**ZnHgS2 (P3m1): lattice parameter c against pressure**

At which pressure does the lattice parameter c of ZnHgS2 (P3m1) reach 6.6577 Å, within 0.0040 Å? Calculations with MACE-MPA-0 in MACE 0.3.16 answer this. The choice of setting is limited to 0, 1, 2 and 3 GPa.

The first run is at 0 GPa. It gives 6.6849 Å. So far the value is too high. Since pressure usually shortens the lattice parameters, we move to 2 GPa. The result is 6.6309 Å. A linear estimate from the last two runs gives about 1.0 GPa. The closest setting we can use is 1 GPa. The result is 6.6558 Å. The result is close enough to 6.6577 Å. The search ends after three runs.

The runs are collected in the following table, in the order they were made.

| pressure (GPa) | c (Å) |
|---|---|
| 0 | 6.6849 |
| 2 | 6.6309 |
| 1 | 6.6558 |